Our question is simple to state: what pressure brings the lattice parameter a of FeNi (P4/mmm) to 2.4894 Å, to within 0.0020 Å? Calculations with PBE in GPAW 26.7.0 will tell us. Runs are available at 0, 3, 6 and 9 GPa and at no other settings.

The first run, at 0 GPa, gives 2.5180 Å. A value that is too high can be corrected with some basic physics: pressure usually shortens the lattice parameters. So we move to 3 GPa. This gives 2.5032 Å. A linear estimate from the last two runs points to about 5.8 GPa. The nearest setting available is 6 GPa, and there the result is 2.4893 Å. This result is close enough to the target, so the search stops after three runs.